Which of the 8 crystals of three elements has a density of 4.14 g/cm³, to within 0.20 g/cm³? Calculations with PBEsol in VASP 6.6.1 answer this, taking one candidate at a time. The following table gives the known mean atomic mass of all candidates.

```json
[
  {"candidate": "Si3Ge2C3 (Fmm2)", "mean atomic mass (u)": 33},
  {"candidate": "MgPdO2 (R-3m)", "mean atomic mass (u)": 41},
  {"candidate": "NbPdSi (P-62m)", "mean atomic mass (u)": 76},
  {"candidate": "Li2GeTe3 (Imm2)", "mean atomic mass (u)": 78},
  {"candidate": "Na2MgF4 (I4/mmm)", "mean atomic mass (u)": 21},
  {"candidate": "ZrTa3C4 (Cmmm)", "mean atomic mass (u)": 85},
  {"candidate": "AlCoCu (Imma)", "mean atomic mass (u)": 50},
  {"candidate": "SiSnPb8 (Cm)", "mean atomic mass (u)": 180}
]
```

Earlier results for crystals of three elements show that those with a higher mean atomic mass mostly have a higher density. This guides the choice of the next candidate.

1. The first candidate is MgPdO2, with a density of 6.54 g/cm³.
2. The result exceeds the target. The next candidate has a lower mean atomic mass: Na2MgF4 (21 u), giving 2.76 g/cm³.
3. From a straight line through the two latest results, the mean atomic mass sought is about 28 u, so Si3Ge2C3, whose mean atomic mass of 33 u is nearest among those remaining, is calculated next. It gives 4.19 g/cm³.

This is the crystal sought. The search is complete after three runs.